Target for In2CdTe2Se2 (C2): uniaxial stress of -1.4 GPa, tolerance 0.1 GPa. The setting varied is strain along [100] under uniaxial stress. Calculations use SevenNet-l3i5 in SevenNet. Runs are possible only at -3, -1.5, +1.5 and +3 %.

First run at +1.5 % gives 0.6 GPa.

Current result: too high. Because more stretching needs more tensile stress, -1.5 % is the setting to try next. The run gives -0.7 GPa.

Straight-line estimate: -3.1 %. Next run at -3 %, the nearest available, returns -1.4 GPa.

Close enough to the target of -1.4 GPa. Search finished.

For reference, the full sequence of runs is collected in the following table.

\begin{tabular}{lr}
\hline
strain (\%) & uniaxial stress (GPa) \\
\hline
1.5 & 0.6 \\
-1.5 & -0.7 \\
-3 & -1.4 \\
\hline
\end{tabular}